Which pressure gives AgPbAs (P4_2/mmc) the mean nearest-neighbour distance I want

I wanted the pressure at which AgPbAs (P4_2/mmc) has a mean nearest-neighbour distance of 2.568 Å, to within 0.003 Å. To find it, I ran PBEsol in the unnamed code. Runs are possible at 0, 1.5, 3 and 6 GPa and at no other settings.

Starting at 0 GPa, I get 2.622 Å. The result so far is too high. Since pressure usually brings the atoms closer together, I moved to 1.5 GPa, which gives 2.606 Å. The linear estimate from the last two points is about 5.1 GPa. I ran the closest available setting, 6 GPa, and got 2.566 Å. The target of 2.568 Å is met within the tolerance, and the search stops.